### Matching a target volume per atom within crystals of space group R-3

To find which of 12 crystals of space group R-3 has a volume per atom of 10.64 Å³ within 0.30 Å³, candidates are calculated one at a time with LDA in CP2K.

For each candidate, the mean atomic mass is already known:

| candidate | mean atomic mass (u) |
|---|---|
| Y2SnPbO6 | 60.0 |
| Cr2Te3 | 97.4 |
| ZnSnO3 | 46.4 |
| InTlB2O6 | 43.7 |
| Si | 28.1 |
| NaBiO3 | 56.0 |
| NaSc2FeO6 | 26.5 |
| GaInO3 | 46.5 |
| KSbO3 | 41.8 |
| NaY2FeO6 | 35.3 |
| NaLa2FeO6 | 45.3 |
| MgTiB2O6 | 19.0 |

Among crystals of space group R-3, a higher mean atomic mass has mostly gone with a larger volume per atom in earlier results, and the search uses this as a guide. The calculation for Cr2Te3, the first candidate, gives 22.78 Å³. The result is above the target. The next candidate, NaY2FeO6, has a lower mean atomic mass of 35.3 u and gives 10.98 Å³. Joining the last two results with a straight line points to a mean atomic mass of roughly 33.5 u. Of those left, Si, at 28.1 u, is nearest. It gives 17.43 Å³. This step, to Si, went against the rule of thumb and away from the target. The mean atomic mass is therefore not everything, and the search continues. To bring the value down, a crystal with a lower mean atomic mass is chosen: MgTiB2O6, at 19.0 u. It gives 8.90 Å³. A linear estimate places the target at a mean atomic mass of about 20.9 u. The nearest candidate still available is NaSc2FeO6, with 26.5 u, and its result is 10.93 Å³. This is the crystal the search was looking for, found after five runs.